I tried to determine the biaxial strain in the (10-10) plane at which VSi2 (P6_422) reaches a density of 4.774 g/cm³, allowing a deviation of 0.020 g/cm³. All runs were done with PBE in Quantum ESPRESSO 7.5. The settings available to me were -4.5, -3, -1.5 and 0 %, and no others.

The first calculation was at 0 %, and the result was 4.646 g/cm³. Because stretching a crystal usually lowers its density, and my value was too low, I tried -1.5 % next and obtained 4.761 g/cm³. That is close enough to the target of 4.774 g/cm³, and the search ended after two runs.